# Choosing from films that contain nitrogen by minimum direct gap

Which of 12 films that contain nitrogen has a minimum direct gap of 4.698 eV, within 0.070 eV? I calculated the minimum direct gap for one candidate at a time, using PBE in Quantum ESPRESSO. For each candidate, the mean nearest-neighbour distance is known from previous calculations:

| candidate | crystal structure | film | mean nearest-neighbour distance (Å) |
|---|---|---|---|
| BN(10-10) | wurtzite | 15.5 Å | 1.5298 |
| SrMg2N2(11-20) | P-3m1 | 3.6 Å | 2.1106 |
| Al2PN(11-20) | P3m1 | 8.7 Å | 1.9882 |
| Si15As2N18(0001) | – | 7 Å, As at the surface | 1.7996 |
| AlGa2N3(11-20) | P3m1 | 6.4 Å | 1.8719 |
| GaAlN2(010) | Pmc2_1 | 11.0 Å | 1.8819 |
| YAl2InN4(11-20) | P3m1 | 6.8 Å | 1.9298 |
| YSc2N3(010) | Immm | 7.0 Å | 2.2603 |
| Ge2SiN4(010) | P2_1/m | 4.6 Å | 1.7427 |
| Sc2AlN3(010) | Immm | 8.9 Å | 2.1270 |
| ZnGeN2(11-20) | R3m | 6.4 Å | 1.8558 |
| Si15P2N18(0001) | – | 7 Å, P at the surface | 1.7188 |

Earlier results for films that contain nitrogen show that those with a larger mean nearest-neighbour distance mostly have a smaller minimum direct gap. I used this to choose the candidates.

The first candidate is AlGa2N3(11-20), with a minimum direct gap of 1.856 eV.

The value is too low, so a smaller mean nearest-neighbour distance is needed. BN(10-10), at 1.5298 Å, gives 4.659 eV.

This is the crystal in question. The search is finished after two runs.